This part of the data set asks at which biaxial strain in the (0001) plane the volume per atom of Ga3InTe2Se2 (P3m1) reaches 27.37 Å³, within 0.05 Å³. The answer comes from calculations with SevenNet-0+D3(BJ) in SevenNet 0.13.0. The data set contains runs for -2.4, -1.6, -0.8 and 0 %, and for no other settings.

At 0 %, the first calculation gives 28.28 Å³.

The current value is too high, and stretching a crystal usually gives it more volume. The search therefore moves to −0.8 %, which gives 27.97 Å³.

A linear estimate from the last two runs gives about −2.35 %. The next run is therefore at −2.4 %, the nearest available setting, and the result is 27.34 Å³.

This meets the target of 27.37 Å³ within the tolerance. The search took three runs in total.